## Identification of a crystal with a target formation energy among crystals that contain indium

Calculations with MACE-MPA-0+D3(BJ) in MACE 0.3.16 are used to search 13 crystals that contain indium for one with a formation energy of -1.22 eV/atom, within 0.08 eV/atom. Only one candidate is calculated at a time.

The mean nearest-neighbour distance of each candidate is known from earlier calculations and is listed in the table below.

```
candidate	mean nearest-neighbour distance (Å)
MgGa2In2CdO8 (Pm)	2.02
InPO4 (I4_1/amd)	1.66
GaInO3 (R32)	2.04
Ga2In3As3P2 (R3m)	2.49
ScAl2Ga2In3O12 (R3)	1.96
In2AsP (P-4m2)	2.59
Ga3InTeSe3 (P3m1)	2.54
Al2InN3 (P3m1)	1.92
GaInN2 (Cm)	2.00
Al5InSb6 (P3m1)	2.67
In5SbAs2P2 (Imm2)	2.61
Al2Ga2InP5 (Pm)	2.37
AlIn7N8 (Cm)	2.08
```

Among crystals that contain indium, a larger mean nearest-neighbour distance has mostly been found to go with a higher formation energy. The choice of candidates is guided accordingly. The first candidate is GaInN2, and its formation energy is found to be -0.30 eV/atom. As the result is too high, InPO4 is taken next, its mean nearest-neighbour distance of 1.66 Å being smaller. The calculation gives -2.21 eV/atom. Drawing a straight line through the two most recent results places the target near a mean nearest-neighbour distance of 1.84 Å. The candidate closest to this is Al2InN3 (1.92 Å), which yields -0.96 eV/atom. On the basis of the results obtained and the rule used to guide the search, the required crystal is expected to have a mean nearest-neighbour distance between 1.66 Å and 1.92 Å. None of the candidates not yet calculated falls within this interval. The closest value found is that of Al2InN3, -0.96 eV/atom, and the search is therefore ended after three runs.